Search across crystals that contain selenium for a given mean nearest-neighbour distance

Which of the 15 crystals that contain selenium has a mean nearest-neighbour distance of 2.49 Å, to within 0.02 Å? The mean nearest-neighbour distance is calculated for one candidate at a time with MACE-MPA-0+D3(BJ) in MACE 0.3.16. For all candidates, the mean atomic mass is available in advance:

```
candidate          mean atomic mass (u)
Bi3SbSe6 (R-3m)                   122.3
ZnCd3TeSe2S (Cm)                   90.0
AlGaP2Se8 (C2)                     65.9
Zn4Se3S (R3m)                      66.3
NbAg3Se4 (P-43m)                   91.6
In2SeS (P-6m2)                     85.2
Sb2SeSI2 (Pmn2_1)                 101.4
HfPt2Se6 (C2/m)                   115.8
Sn4SeS7 (Cm)                       64.9
AlInSe2 (Cm)                       74.9
Pt2SeS3 (P3m1)                     94.2
Cd3SeS2 (P-3m1)                    80.1
In4SeS3 (P3m1)                     79.3
Sb2TeSe2 (R3m)                    105.8
CdHgSeS (Pmm2)                    106.0
```

The choice of candidate is guided by earlier results for crystals that contain selenium: in these, the mean atomic mass and mean nearest-neighbour distance mostly rise together, so a higher mean atomic mass points to a larger mean nearest-neighbour distance. The calculation for Sb2SeSI2, the first candidate, yields a mean nearest-neighbour distance of 2.76 Å. As the value exceeds the target, a crystal with a lower mean atomic mass is chosen next. This is AlInSe2, at 74.9 u, and the result is 2.49 Å. As this falls within the tolerance, the search ends with this crystal after two runs.